## Searching crystals that contain aluminium for a given band gap

Among 9 crystals that contain aluminium, we look for one with a band gap of 2.5 eV ± 0.2 eV. Candidates are calculated one by one with PBE in Quantum ESPRESSO.

The mean nearest-neighbour distance of each candidate is known from earlier calculations and listed below.

| candidate | structure | mean nearest-neighbour distance (Å) |
|---|---|---|
| Al7InN8 | Pm | 1.9116 |
| LiAlSn2O6 | Pmm2 | 1.9680 |
| Al3InP4 | P-43m | 2.4145 |
| ScAlO3 | R-3c | 1.9275 |
| AlMoN2 | P-3m1 | 2.0698 |
| AlIn3Sb2P2 | Amm2 | 2.5962 |
| LuAlO3 | R3c | 1.9432 |
| Al2Ga2BiAs3 | Pm | 2.5223 |
| Al3GaO6 | R-3 | 1.8827 |

Since earlier results for crystals that contain aluminium mostly pair a larger mean nearest-neighbour distance with a smaller band gap, the search is guided by the mean nearest-neighbour distance.

1. AlMoN2 is calculated first and gives 0.0 eV.
2. The value falls short of the target, so the choice moves to a smaller mean nearest-neighbour distance. Al7InN8 (1.9116 Å) gives 2.5 eV.

This crystal meets the target 2.5 eV, and the search ends.